Finding a crystal with a chosen minimum direct gap among crystals that contain sulfur

A minimum direct gap of 1.40 eV, to within 0.09 eV, is sought among 13 crystals that contain sulfur. Each candidate in turn is calculated with SCAN in VASP. Each structure had first been relaxed with r2SCAN.

Known values of mean atomic mass for the candidates are as follows.

| candidate | mean atomic mass (u) |
|---|---|
| ZnS (P6_3mc) | 48.7 |
| CsInMoS4 (F-43m) | 67.4 |
| Ga2HgS4 (I-4) | 66.9 |
| TlS (I4/mcm) | 118.2 |
| Cd3SeS2 (P-3m1) | 80.1 |
| ZnS (wurtzite) | 48.7 |
| HfTeS (R3m) | 112.7 |
| Mg3Zn3Se2S4 (P3m1) | 46.3 |
| Cd2HgS3 (P3m1) | 86.9 |
| Ge2As2Te4S (Cm) | 93.1 |
| AlCdSbS (R3m) | 73.3 |
| MgSO4 (Cmcm) | 20.1 |
| KScTeS (Pmm2) | 60.9 |

The choice is guided by earlier results for crystals that contain sulfur: within that group, those with a higher mean atomic mass mostly show a smaller minimum direct gap.

1. The first candidate is Ge2As2Te4S, with a minimum direct gap of 0.36 eV.
2. The value is too low. A crystal with a lower mean atomic mass is taken next, AlCdSbS (73.3 u), and gives 0.55 eV.
3. That falls short, so the next candidate is KScTeS, with a lower mean atomic mass of 60.9 u. The calculation gives 1.86 eV.
4. Joining the last two results by a straight line gives a mean atomic mass of about 65.3 u for the target. Ga2HgS4, with 66.9 u, is the closest of those remaining and gives 1.95 eV.
5. This goes against the rule of thumb: Ga2HgS4 lies further from the target, showing that mean atomic mass is not the whole story. The search goes on. Since the result exceeds the target, CsInMoS4 is chosen next for its higher mean atomic mass of 67.4 u. Its value is 1.44 eV.

This is the crystal sought, as its value is close enough to 1.40 eV.